Exercise: at which pressure does the volume per atom of CdPbS2 (R3m) reach 29.2 Å³, within 0.2 Å³? Calculations with PBE in VASP answer this. Runs are possible only at 0, 2, 4 and 6 GPa.

The first run, at 4 GPa, gives 28.0 Å³.

So far the result is too low, and pressure lowers the volume per atom. This points to 0 GPa, which gives 30.6 Å³.

The last two runs, joined by a straight line, meet the target at about 2.2 GPa. At 2 GPa, the nearest setting, the result is 29.2 Å³.

The result meets the target 29.2 Å³ within the tolerance, so no further run is needed.